Using MACE with MACE-MPA-0, the workflow calculates the maximum zone-centre phonon frequency without LO shift of 10 crystals of space group P4/mmm that contain iridium one by one until it finds a value of 195 cm⁻¹, within 6 cm⁻¹. The following table gives the bulk modulus of the candidates, taken from calculations made earlier.

```
candidate   bulk modulus (GPa)
TaAlIr2                    272
FeNi4Ir2Ge                 221
PtIrW6                     286
NbCo2Ir                    280
Ba2TaIrO6                  159
Nb4Cu3Ir                   190
FeAuIr6                    305
TiTaIr2                    267
Al2PtIr                    242
Ti5Ir3                     214
```

Among crystals of space group P4/mmm that contain iridium, earlier results show that those with a higher bulk modulus mostly have a lower maximum zone-centre phonon frequency without LO shift. This guides the choice of the next candidate.

1. For Ti5Ir3, the first crystal calculated, the maximum zone-centre phonon frequency without LO shift is 346 cm⁻¹.
2. This is too high, so the next candidate should have a higher bulk modulus. The choice is TiTaIr2, whose bulk modulus is 267 GPa, and it gives 255 cm⁻¹.
3. Drawing a straight line through the two most recent results places the target near a bulk modulus of 302 GPa. The nearest remaining crystal is FeAuIr6, at 305 GPa, which yields 195 cm⁻¹.

The result matches the target of 195 cm⁻¹ within the tolerance, so the search stops with this crystal.